Biaxial strain in the (0001) plane and the density of HfSnSe4 (P-3m1)

The aim is to find the biaxial strain in the (0001) plane at which the density of HfSnSe4 (P-3m1) reaches 6.429 g/cm³, within 0.010 g/cm³. Calculations with optB88-vdW in CP2K are used to answer this. Calculations are available only at -1, 0, +1 and +2 %, so the question can be answered only for these settings.

The search begins at 0 %, where the result is 6.344 g/cm³.

Given that stretching a crystal usually lowers its density, and that the present value is too low, the setting -1 % follows. Its result is 6.429 g/cm³. The result is close enough to the target value of 6.429 g/cm³, so the search ends after two runs.